**Finding the thickness of a film with (111) faces that gives Ru2P (antifluorite) a target density of states near the Fermi level**

For Ru2P (antifluorite), I want the thickness of a film with (111) faces that puts the density of states near the Fermi level at 1.427 states/eV per atom, within 0.010 states/eV per atom. The runs use PBEsol in VASP 6.6.1. I could only run the calculations at 6.3, 9.5, 12.7 and 15.8 Å.

Starting at 15.8 Å, I get 1.234 states/eV per atom. The first run uses the setting at one end of the range and gives a value that is too low. Only settings on one side remain, so 9.5 Å comes next. It gives 1.325 states/eV per atom. The direction was right, the step too small. At 6.3 Å, further on, I get 1.427 states/eV per atom. With this, the search is done. The result is within the tolerance, and it took three runs.

All runs mentioned so far are summarized below, in the order they were done.

\begin{tabular}{lr}
\hline
thickness (Å) & DOS within 0.2 eV of the Fermi level (states/eV per atom) \\
\hline
15.8 & 1.234 \\
9.5 & 1.325 \\
6.3 & 1.427 \\
\hline
\end{tabular}